The aim here is to find the share of B replaced by Al that gives GaBP2 (R3m) a Young's modulus of 121.8 GPa within 3.0 GPa. All calculations were done with PBE in the unnamed plane-wave code. Only 0, 33.3, 66.7 and 100 % can be used as settings.

Starting at 0 %, I obtain 186.2 GPa. First run: an extreme setting, and the value is too high. There is nothing further out in that direction, so the search moves the other way. 66.7 % gives 141.3 GPa. A straight line through the last two runs reaches the target at about 96 %. The nearest available setting is 100 %, which gives 121.9 GPa. This is within the tolerance of the target, so I stopped the search here.